I tried to determine the strain along [1-100] under uniaxial stress at which SiC (R3m) reaches a volume per atom of 10.36 Å³, allowing a deviation of 0.01 Å³. All runs were done with Tersoff in LAMMPS. My calculations are limited to the settings -1.2, 0, +1.2 and +2.4 %.

I began with a run at +2.4 %, which gave 10.52 Å³.

The value so far was too high. Since stretching a crystal usually gives it more volume, I moved to 0 %, which gave 10.36 Å³. Since this lies within the tolerance, I took it as the final result and stopped.